Searching crystals of three elements for a given elastic constant C33

Which of 8 crystals of three elements has an elastic constant C33 of 622.8 GPa, to within 20.0 GPa? The elastic constant C33 is calculated with optB88-vdW in SIESTA 5.4.2, one candidate at a time.

The table lists the volume per atom for each candidate, taken from earlier calculations.

```
candidate  structure  volume per atom (Å³)
CdPSe3           R-3                 24.89
GaInSb2        P-4m2                 33.50
CdSnP2         I-42d                 26.70
BaAgAs         P-6m2                 28.15
CdAsSe3          R-3                 25.92
ZrHfN2        P4/mmm                 12.00
GaBN2            R3m                  8.90
ZrTiN2        P4/mmm                 11.07
```

In earlier results for crystals of three elements, the elastic constant C33 was mostly lower where the volume per atom was larger. This rule, limited to crystals of three elements, informs the selection.

1. GaInSb2 is calculated first and gives 61.5 GPa.
2. Since the value is too low, ZrTiN2 is chosen for its smaller volume per atom of 11.07 Å³. Its result is 552.0 GPa.
3. Too low. The next candidate should have a smaller volume per atom, so GaBN2 (8.90 Å³) is tried. It gives 611.9 GPa.

That result meets the target of 622.8 GPa, and the search stops after three runs.